Among 11 films with (010) faces that contain phosphorus, the one with an electron affinity of 4.36 eV, within 0.05 eV, is sought. Candidates are calculated one after another with r2SCAN, using GPAW. Structural relaxation preceded these calculations and was performed with PBEsol.

Earlier calculations give the following values of band gap for the candidates.

| candidate | crystal structure | film | band gap (eV) |
|---|---|---|---|
| AlGaBP3(010) | Imm2 | 3.6 Å | 1.551 |
| Al2GaIn2P5(010) | Cm | 4.0 Å | 2.274 |
| Al2GaInP4(010) | Cm | 7.9 Å | 1.671 |
| AlGa2AsP2(010) | Imm2 | 7.8 Å | 1.413 |
| Ga3AsP2(010) | Cm | 17.5 Å | 1.274 |
| Ga2InP3(010) | Imm2 | 11.8 Å | 1.147 |
| AlGa3As2P2(010) | Cm | 9.8 Å | 1.137 |
| Al2Ga3AsP4(010) | Cm | 5.8 Å | 0.641 |
| AlGa2As2P(010) | Imm2 | 5.9 Å | 0.600 |
| Ga4InAs2P3(010) | Cm | 5.9 Å | 0.567 |
| Al2GaP3(010) | Imm2 | 5.8 Å | 0.794 |

Earlier results for films with (010) faces that contain phosphorus show that a larger band gap mostly goes with a smaller electron affinity. This tendency guided the choice of candidates.

The first calculation, for AlGa2AsP2(010), yields an electron affinity of 4.19 eV. Since the result is too low, Ga3AsP2(010) is chosen next for its smaller band gap of 1.274 eV. Its calculated value is 4.14 eV. Contrary to the rule of thumb, Ga3AsP2(010) gives a value further from the target. The band gap is therefore not the sole factor, and the search goes on. To raise the result, a candidate with a smaller band gap is selected: AlGa3As2P2(010) (1.137 eV), giving 4.36 eV. Its value lies within the tolerance, and it is thus the crystal sought.